# Tuning the density of CrMo7N8 (P3m1) by biaxial strain in the (0001) plane

Sought: the biaxial strain in the (0001) plane at which CrMo7N8 (P3m1) has a density of 8.27 g/cm³, within 0.02 g/cm³. Calculated with SevenNet-l3i5 in SevenNet 0.13.0. No settings other than 0, +1.2, +2.4 and +3.6 % are available for runs.

At 0 % the result is 8.65 g/cm³. So far the result is too high, and because stretching a crystal usually lowers its density, the search moves to +1.2 %: 8.52 g/cm³.

The last two runs, joined by a straight line, put the target at about +3.5 %. The run at +3.6 %, nearest available, gives 8.28 g/cm³. That is close enough to the target, so the search stops here.